**The band gap of HgTe (zinc blende) and the thickness of a film with (110) faces needed to hit the target**

My goal was a band gap of 0.40 eV for HgTe (zinc blende), within 0.02 eV, by adjusting the thickness of a film with (110) faces. I did the calculations in GPAW 26.7.0 at the PBE level. I can't choose the setting freely. The runs can be done at 7.1, 9.4, 11.8 and 14.1 Å and at no other values.

The first calculation was at 7.1 Å. It came out at 0.77 eV.

The value from my first run was too high, and that run had used the last setting available in that direction. That left one side only, so I tried 9.4 Å and got 0.73 eV.

That moved toward the target, though not enough. I continued to 14.1 Å and got 0.31 eV.

Since the runs at 9.4 Å and 14.1 Å bracket the target, I went to 11.8 Å in between and got 0.40 eV.

Close enough to the target, so I stopped here.